# Finding the share of Mn replaced by Fe that gives LiMnAsO4 (Pnma) the wanted volume per atom

In this exercise, the share of Mn replaced by Fe is varied until the volume per atom of LiMnAsO4 (Pnma) lies within 0.02 Å³ of 11.50 Å³. The volume per atom is calculated with PBE in the unnamed plane-wave code. Runs can only be set up at the following settings: 0, 25, 50, 75 and 100 %.

The first run, at 50 %, gives 11.74 Å³.

This is too high, and a single run does not show which way to go, so a second run is made at 0 %. It gives 11.97 Å³.

Since the last step went the wrong way, we go to 75 % instead and obtain 11.61 Å³.

A straight line through the last two runs reaches the target at about 98 %. The nearest available setting is 100 %, which gives 11.49 Å³.

Since this is within the tolerance, no further runs are needed. In total the search took four runs.